We want to find the thickness of a film with (10-10) faces at which InP (wurtzite) has a band gap of 0.97 eV, give or take 0.04 eV. The runs use LDA in the unnamed plane-wave code. You can choose from 3.6, 7.1, 10.7 and 14.2 Å. Other settings cannot be run.

To begin, we calculate at 7.1 Å. The result is 1.15 eV. This is too high. To find out which way the value moves, we make a second run at 10.7 Å and get 0.99 eV. This meets the target within the tolerance. The search took two runs in total.